**Which share of Pb replaced by Sn gives PbS (rock salt) the required Debye temperature**

LDA calculations in CP2K 2026.2 locate the share of Pb replaced by Sn that gives PbS (rock salt) a Debye temperature of 264.11 K, within 3.00 K. We can run calculations only at 0, 25, 50, 75 and 100 %.

The first run, at 25 %, gives 253.22 K. That lies below the target. One run cannot show which way to move, so the next run goes to 0 % and gives 242.31 K.

From the last two runs, a linear estimate gives about 50 %. The closest setting is 50 %, and it gives 265.87 K. This lies within the tolerance around the target of 264.11 K, so the search stops after three runs.